### Matching a wanted surface energy within films that contain sulfur

One candidate at a time, Stillinger-Weber calculations in LAMMPS 22 Jul 2025 give the surface energy of 11 films that contain sulfur, until one reaches 0.71 J/m² within 0.01 J/m². Known from earlier work, the mean nearest-neighbour distance of each candidate is shown below.

| candidate | crystal structure | film | mean nearest-neighbour distance (Å) |
|---|---|---|---|
| ZnCdHg2S4(010) | Cm | 10.3 Å | 2.440 |
| Cd3Se2S(100) | I-4m2 | 8.6 Å | 2.573 |
| ZnCd2S3(100) | C2 | 6.0 Å | 2.416 |
| Cd5Se2S3(010) | Cm | 8.5 Å | 2.545 |
| ZnCd2Te2S(010) | Cm | 8.8 Å | 2.521 |
| Cd6TeS5(100) | C2 | 12.6 Å | 2.549 |
| Zn6Se5S(010) | Cm | 12.1 Å | 2.414 |
| ZnCdHgS3(010) | Cm | 8.1 Å | 2.412 |
| Zn2Cd3Te3S2(11-20) | R3m | 8.5 Å | 2.560 |
| HgS(110) | zinc blende | 22.9 Å | 2.536 |
| CdHgSeS(11-20) | R3m | 8.4 Å | 2.550 |

Previous work on films that contain sulfur shows that their mean nearest-neighbour distances and surface energies mostly move in opposite directions, which guides the selection. First comes Cd5Se2S3(010), whose surface energy is 0.85 J/m². Too high. The next candidate should have a larger mean nearest-neighbour distance, so we take Zn2Cd3Te3S2(11-20) (2.560 Å). Its result is 0.64 J/m². A straight line through the last two results puts the target at a mean nearest-neighbour distance of about 2.555 Å. Of the remaining candidates, CdHgSeS(11-20) comes nearest, with 2.550 Å, and it gives 0.72 J/m². Its value matches the target of 0.71 J/m² within the tolerance, so this is the crystal the search looked for.